Finding the biaxial strain in the (111) plane that gives SrVO3 (cubic perovskite) the wanted volume per atom

Here we search for the biaxial strain in the (111) plane at which the volume per atom of SrVO3 (cubic perovskite) equals 11.03 Å³ to within 0.01 Å³, using PBEsol in VASP. We can only run the calculation at -0.5, 0, +0.5 and +1 %.

Our first run is at +1 % and gives 11.26 Å³. So far the result is too high. We know that stretching a crystal usually gives it more volume, and that points the search toward +0.5 %. The run with +0.5 % gave 11.18 Å³. Following a straight line through the last two runs, the target falls at about -0.44 %. So the next run is at -0.5 %, the nearest available setting, giving 11.03 Å³. We have our answer: -0.5 %, with a result of 11.03 Å³. That took three runs.